The 11 crystals of space group P-4 are searched for a formation energy of -3.467 eV/atom, within 0.100 eV/atom, by calculating one candidate at a time with PBEsol in VASP.

Earlier calculations give the following values of volume per atom for the candidates:

| candidate | volume per atom (Å³) |
|---|---|
| La2Y2Sc3AlO12 | 12.008 |
| Na6AsPSe8 | 23.947 |
| Si3SnSe8 | 26.850 |
| Ti3SnS8 | 24.766 |
| TaNb2AsO10 | 13.191 |
| Si3SnO8 | 16.352 |
| NaLi3Ga4S8 | 20.645 |
| TlCuSeS | 23.423 |
| La2Y2ScAl3O12 | 10.941 |
| V2WMoO10 | 13.502 |
| Sr3CaHf2Sn2O12 | 13.172 |

In earlier results for crystals of space group P-4, the formation energy is mostly higher where the volume per atom is larger. Candidates are chosen accordingly.

Starting with NaLi3Ga4S8 gives -1.005 eV/atom. Since the value is too high, the search moves to a smaller volume per atom: La2Y2ScAl3O12 (10.941 Å³), giving -3.450 eV/atom. This crystal meets the target -3.467 eV/atom within the tolerance and ends the search after two runs.